**Searching films with (100) faces that contain carbon for a target work function**

Using PBEsol in VASP 6.6.1, we calculate the work function of 14 films with (100) faces that contain carbon one at a time until we find one that reaches 3.474 eV within 0.050 eV. Each candidate's mean nearest-neighbour distance is already available from earlier calculations, and the table below sets these values out.

| candidate | crystal structure | film | mean nearest-neighbour distance (Å) |
|---|---|---|---|
| Ti2Mo2CN(100) | Imm2 | 8.4 Å | 2.018 |
| Ti2V2CN(100) | C2/m | 10.2 Å | 1.987 |
| TaNbCN(100) | Pmm2 | 7.8 Å | 2.121 |
| Si5Ge3C2(100) | I-4m2 | 3.6 Å | 2.135 |
| TaMoC2(100) | Imm2 | 7.4 Å | 2.110 |
| YNi2B2C(100) | I4/mmm | 3.5 Å | 1.797 |
| Hf3C2N(100) | C2/m | 20.5 Å | 2.247 |
| Ta2NbC3(100) | C2/m | 13.3 Å | 2.166 |
| Si3GeC2(100) | I-4m2 | 8.1 Å | 1.950 |
| HfTa4C5(100) | C2/m | 18.3 Å | 2.158 |
| ZrHfC2(100) | P4/nmm | 9.8 Å | 2.222 |
| Si7C(100) | C2/m | 7.5 Å | 2.060 |
| Si2C(100) | Imma | 7.7 Å | 1.787 |
| SiC(100) | Pmma | 4.5 Å | 1.745 |

Earlier results for films with (100) faces that contain carbon show that those with a larger mean nearest-neighbour distance mostly have a smaller work function, and this guides our choice among the candidates.

For the first candidate, YNi2B2C(100), the work function comes to 4.392 eV.

As the last result is too high, we pick Si7C(100), whose mean nearest-neighbour distance of 2.060 Å is larger, and find 4.821 eV.

The rule of thumb fails for Si7C(100), whose result lies further from the target, and this reminds us that the mean nearest-neighbour distance is not the only influence. We carry on with the search. Since the result is too high, Hf3C2N(100) comes next. Its mean nearest-neighbour distance of 2.247 Å is larger. The calculation gives 3.117 eV.

By a linear estimate from the last two results, the target should lie at a mean nearest-neighbour distance of about 2.208 Å. The candidate left that comes nearest is ZrHfC2(100), with 2.222 Å, and its result is 3.463 eV.

The result lies close enough to the target of 3.474 eV, and this crystal is therefore the one sought.